The question addressed here is at which strain along [11-20] under uniaxial stress the transverse strain of TaSi3C4 (P3m1) comes to −0.29 %, allowing a deviation of 0.05 %. Calculations with PET-MAD-S 1.6, run in UPET 0.3.1, are used to answer it. Runs can be carried out at -3, -1.5, +1.5 and +3 % and at no other settings.

At +3 %, the starting point, the calculation yields −0.54 %.

The value so far was too low, and since a crystal that is stretched in one direction usually shrinks across it, the search moved to −1.5 %, which gave 0.26 %.

From a straight line through the previous two points, the target should lie at about +1.6 %. The run at +1.5 %, the closest setting available, returns −0.27 %.

With this the search was complete, since the result is within the tolerance.

The following table records each of the runs described above, kept in the order in which they were made.

```
strain (%),transverse strain (%)
3,-0.54
-1.5,0.26
1.5,-0.27
```